# Biaxial strain in the (001) plane as a control on the volume per atom of Sr2SnO4 (I4/mmm)

At which biaxial strain in the (001) plane does the volume per atom of Sr2SnO4 (I4/mmm) reach 14.702 Å³, within 0.030 Å³? We answer this with PET-MAD-S 1.6 calculations in UPET. Only the settings -1.5, -0.75, 0, +0.75 and +1.5 % are available for runs.

The search begins at 0 %, with a result of 14.864 Å³. The value so far is too high. Since stretching a crystal usually gives it more volume, the next run uses −1.5 %. It gives 14.551 Å³.

From the last two runs, a linear estimate gives roughly −0.78 %. The nearest setting is −0.75 %, with a result of 14.707 Å³. The deviation from the target of 14.702 Å³ is within the tolerance, so no further runs are needed.